We look among 8 crystals of space group I-42d for one with a transverse speed of sound of 1.651 km/s, within 0.100 km/s. The candidates are calculated one after the other with MACE-MPA-0, using MACE.

The candidates, with their known mean atomic mass, are listed in the following table.

```
candidate  mean atomic mass (u)
GeSe2                      76.9
BeGeN2                     27.4
MgSnAs2                    73.2
Si2SnC                     46.7
TiZnN2                     35.3
TiCdN2                     47.1
CoCl2                      43.3
Al2CS                      24.5
```

For crystals of space group I-42d, previous results indicate that the transverse speed of sound is mostly lower where the mean atomic mass is higher. The search makes use of this when choosing the next crystal. For the first candidate, TiCdN2, the transverse speed of sound comes out at 2.915 km/s. That is too high, so the next candidate is a crystal with a higher mean atomic mass: MgSnAs2, whose mean atomic mass is 73.2 u. It gives 1.947 km/s. The result is above the target. We therefore move to a higher mean atomic mass and take GeSe2 (76.9 u), which gives 1.585 km/s. This crystal is therefore the one we were looking for, and no further candidates need checking.